How the biaxial strain in its plane sets the mean nearest-neighbour distance of HfSe2 (single layer)

At what biaxial strain in its plane does the mean nearest-neighbour distance of HfSe2 (single layer) reach 2.694 Å, to within 0.001 Å? Calculations with PBE in CP2K 2026.2 answer the question. The calculations can only be run at a fixed set of settings, however: -0.8, 0, +0.8 and +1.6 %.

The first run, at 0 %, gives 2.687 Å. At this point the value is too low. It is well established that stretching a crystal usually moves its atoms apart, so +0.8 % is the sensible next step. It gives 2.694 Å. That lies within the tolerance, and no further runs are needed.